Target: a change in volume per atom of 4.1 %, within 0.2 %. Candidates: 11 point defects in crystals that contain tungsten. Method: rev-vdW-DF2 in VASP, one candidate per run.

The table lists the distance to the site's neighbours for each candidate, taken from earlier calculations.

| candidate | crystal structure | defect | mean distance to neighbours (Å) |
|---|---|---|---|
| WMoO4 | P-6m2 | Ta-doped, +2% biaxial strain in the (0001) plane, cell of 24 atoms | 2.079 |
| WMo3Te8 | P-6m2 | In-doped, cell of 36 atoms | 2.966 |
| WMoTe2S2 | P3m1 | Sb-doped, cell of 24 atoms | 2.831 |
| VWTe2S2 | P-6m2 | In-doped, cell of 24 atoms | 2.625 |
| WMoS4 | P-6m2 | 6.25% Cl | 2.526 |
| WMoSe3S | P3m1 | As-doped, cell of 24 atoms | 2.545 |
| NbWTe2S2 | P-6m2 | Re-doped, cell of 24 atoms | 2.432 |
| WMoSeS3 | Cm | Fe-doped, cell of 24 atoms | 2.360 |
| WMo3Te4S4 | Pm | Ta-doped, cell of 24 atoms | 2.611 |
| NbWMo2S8 | Pmm2 | Bi-doped, cell of 24 atoms | 3.000 |
| WMoTe4 | P-6m2 | In-doped, −1.5% biaxial strain in the (0001) plane, cell of 24 atoms | 2.928 |

Within point defects in crystals that contain tungsten, earlier results indicate that the change in volume per atom is mostly larger where the distance to the site's neighbours is larger. This guides which candidate comes next.

The search starts with WMoS4 with 6.25% Cl, which gives 0.1 %. Below the target. Next is Bi-doped NbWMo2S8, whose distance to the site's neighbours is larger at 3.000 Å, giving 4.1 %. The search ends here. This crystal meets the target of 4.1 %.